## A target ionisation energy among films with (110) faces

This search looks through 12 films with (110) faces for an ionisation energy of 6.9 eV, within 0.1 eV. I ran PBEsol calculations in Quantum ESPRESSO 7.5 for one candidate after another. The table below gives the band gap of each candidate, taken from earlier calculations.

| candidate | crystal structure | film | band gap (eV) |
|---|---|---|---|
| Sb4Te3Se3(110) | P-1 | 7.0 Å | 0.7 |
| Na2Se(110) | antifluorite | 19.4 Å | 1.9 |
| BaZnF4(110) | Cmc2_1 | 8.0 Å | 4.5 |
| CdZnS2(110) | I-42d | 4.0 Å | 2.4 |
| Ga5In2N7(110) | – | 11 Å, In at the surface | 0.2 |
| Cs2TiBr2Cl4(110) | Imm2 | 12.0 Å | 1.8 |
| Mg2ZnCdO4(110) | P4mm | 6.6 Å | 1.3 |
| CdS(110) | zinc blende | 4.2 Å | 2.0 |
| ZnCdTe2(110) | I-42d | 8.9 Å | 1.6 |
| TlI(110) | – | 15 Å, Tl at the surface | 1.5 |
| SrTe(110) | rock salt | 11.7 Å | 1.3 |
| CsSrCl3(110) | Cmcm | 8.3 Å | 4.8 |

Earlier results for films with (110) faces show that those with a larger band gap mostly have a higher ionisation energy. I use this to guide the choice.

1. I began with Sb4Te3Se3(110), whose ionisation energy I calculated as 4.9 eV.
2. Since the value falls short of the target, I took BaZnF4(110), whose band gap is larger at 4.5 eV. The result was 6.2 eV.
3. To bring the value up, I picked CsSrCl3(110), with a larger band gap (4.8 eV), and got 6.9 eV.

With this result inside the tolerance, I have found the crystal, after three runs.